The aim is to find the strain along [001] under uniaxial stress at which MgSiSnO5 (Amm2) attains a band gap of 3.01 eV, to within 0.01 eV. Calculations with r2SCAN+SOC in the unnamed code provide the answer. Only the settings 0, +0.8, +1.6 and +2.4 % enter the calculations, so the answer must come from among them.

At 0 %, the first calculation yields 3.08 eV.

With the first run at the edge of the range and its value too high, every remaining candidate lies on one side. The search turns to +0.8 % and obtains 3.01 eV.

This meets the target of 3.01 eV within the tolerance, so no further runs are needed.